Search among crystals of three elements for a given mean nearest-neighbour distance

The question here is which of 14 crystals of three elements has a mean nearest-neighbour distance of 3.1918 Å, within 0.0500 Å. I calculated the mean nearest-neighbour distance for one candidate at a time with WC in SIESTA. Below, each candidate is listed with its mean atomic mass, which is already known.

```
candidate  structure  mean atomic mass (u)
Zn3MoN4       Pmn2_1                  43.5
Zr3Ta5Si8         Pm                  87.7
Y3GaN4          R-3m                  49.1
LuBO3           R-3c                  46.8
ZrCo6Ge6      P6/mmm                  67.7
CuAu2Sn3        R-3c                 135.6
SnPb3Te4       Pm-3m                 156.3
Hf3Ta5Si8         Pm                 104.1
GaCu6Sn        P-6m2                  71.2
Zn2TeS           R3m                  72.6
HfNiGe2         Pmmn                  95.6
CsRbH2        P4/mmm                  55.1
ScNbO4          P2/c                  33.6
Y3MgTl2        P-3m1                 116.6
```

Among crystals of three elements, a higher mean atomic mass has mostly gone with a larger mean nearest-neighbour distance in earlier results. This guided the choice of candidates.

1. A first calculation for HfNiGe2 gave 2.4958 Å.
2. The value was too low. SnPb3Te4 has a higher mean atomic mass (156.3 u) and gave 3.2176 Å.

This crystal is the one that was sought, and the search ended after two runs.